Using VASP 6.6.1 with PBEsol, 10 films that contain lutetium are screened one at a time for a band gap of 1.690 eV, within 0.100 eV. Below are the candidates with their mean nearest-neighbour distance, obtained in earlier calculations.

```
candidate          crystal structure                     film  mean nearest-neighbour distance (Å)
LuPd3(111)                Cu3Au type                    6.9 Å                               2.8000
Lu2Pt2BiSb(11-20)                R3m                    6.9 Å                               2.7410
Lu2O3(0001)                    P-3m1                    5.7 Å                               2.2276
LuInO3(0001)                     R-3                    9.8 Å                               2.1082
LuPO4(110)                  I4_1/amd                    9.6 Å                               1.6629
LuCuS2(11-20)                   P3m1                    7.6 Å                               2.3166
Lu2ZrB6(11-20)                     –  10 Å, Zr at the surface                               2.0318
La2LuYO6(11-20)                 P3m1                    7.5 Å                               2.1932
Lu2BiP(11-20)                   R-3m                    4.0 Å                               2.6923
LaLuSe2(110)                       –   8 Å, Lu at the surface                               2.8399
```

Among films that contain lutetium, a larger mean nearest-neighbour distance has mostly gone with a smaller band gap in earlier results, and the search uses this as a guide.

The first candidate is LuPO4(110), and its band gap comes out as 4.702 eV. With the result too high, the search moves to LuCuS2(11-20), whose mean nearest-neighbour distance is 2.3166 Å, a larger value. It yields 1.670 eV. This is the crystal the search was looking for, so it ends here.